Among 14 crystals of three elements, I want the one whose mean nearest-neighbour distance comes to 1.67 Å within 0.04 Å. The mean nearest-neighbour distance is calculated with PBE+D3(BJ) in VASP, candidate by candidate. For all candidates the mean atomic mass is known beforehand, as listed here:

```
candidate  structure  mean atomic mass (u)
TaSbBr8         P2/m                    94
Zn2Sn3S5      I4/mmm                    65
AlB2As3         P3m1                    46
Zn3Te2Se        P3m1                    88
TiWSe4         P-6m2                    91
HfTiTe4        P-3m1                   123
CrWO6             Pm                    41
Sc2Br3Cl3         R3                    54
TiTeS          P-3m1                    69
Sb4Se3S3      P2_1/m                    82
W2Se3S         P-6m2                   106
Mg4H2O5        P-3m1                    16
InTeCl        P6_3mc                    93
HfSeS         P6_3mc                    97
```

I go by a trend from earlier results for crystals of three elements: the ones with a higher mean atomic mass mostly also have a larger mean nearest-neighbour distance.

1. For Sc2Br3Cl3, the first candidate, the mean nearest-neighbour distance is 2.55 Å.
2. The result is too high. Next is Mg4H2O5, with a mean atomic mass of 16 u, which is lower. It gives 1.69 Å.

This crystal meets the target of 1.67 Å, and the search is over.